To find which of 10 crystals with the half-Heusler structure reaches an elastic constant C11 of 363.5 GPa within 9.0 GPa, the candidates are calculated in turn with PBEsol in GPAW.

Previous calculations have determined the volume per atom of each candidate. These values are collected in the table below.

| candidate | volume per atom (Å³) |
|---|---|
| InNiBi | 21.2 |
| LiGaGe | 17.8 |
| SrMgGe | 28.3 |
| NbRhGe | 17.2 |
| CaMgGe | 25.3 |
| NbCoSi | 14.4 |
| BaMgGe | 31.8 |
| HfNiSi | 15.7 |
| MgAgBi | 24.3 |
| AlCuIr | 15.0 |

Earlier results for crystals with the half-Heusler structure show that those with a larger volume per atom mostly have a lower elastic constant C11. The next candidate is chosen with this in mind. The search begins with NbRhGe, which gives 264.6 GPa. Because the value is too low, the search turns to AlCuIr, which has a smaller volume per atom (15.0 Å³). The calculation gives 186.0 GPa. The value for AlCuIr went in the wrong direction, despite what the volume per atom suggested. The volume per atom alone does not fix the result, so the search carries on. To bring the value up, the next candidate should have a smaller volume per atom. The choice is NbCoSi, at 14.4 Å³, which gives 364.6 GPa. That meets the target of 363.5 GPa within the tolerance, and the search stops after three runs.